This record asks which of 10 crystals that contain tantalum has a density of 9.36 g/cm³, to within 0.30 g/cm³. The density is calculated for one candidate at a time with HSE06 in the unnamed code. For reference, the mean atomic mass of every candidate is given below.

```json
[
  {"candidate": "TaNbH2O6", "structure": "R3", "mean atomic mass (u)": 37},
  {"candidate": "TaNb3CN3", "structure": "P3m1", "mean atomic mass (u)": 64},
  {"candidate": "TaMoN2", "structure": "P-6m2", "mean atomic mass (u)": 76},
  {"candidate": "TaNb5N6", "structure": "P-62m", "mean atomic mass (u)": 61},
  {"candidate": "TaMo", "structure": "CsCl type", "mean atomic mass (u)": 138},
  {"candidate": "TaN", "structure": "NiAs type", "mean atomic mass (u)": 97},
  {"candidate": "Ba3Ti2TaO9", "structure": "P-3m1", "mean atomic mass (u)": 56},
  {"candidate": "TaSiC2", "structure": "P-4m2", "mean atomic mass (u)": 58},
  {"candidate": "SrTaO3", "structure": "I4/mcm", "mean atomic mass (u)": 63},
  {"candidate": "TaNi2Si2", "structure": "I4/mmm", "mean atomic mass (u)": 71}
]
```

Among crystals that contain tantalum, a higher mean atomic mass has mostly gone with a higher density in earlier results. The search used this as a guide.

The search begins with TaSiC2, whose density comes out at 7.88 g/cm³. As the result falls short of the target, the next candidate has a higher mean atomic mass. TaNi2Si2 (71 u) yields 9.34 g/cm³. As this is close enough to the target of 9.36 g/cm³, no further crystals were examined.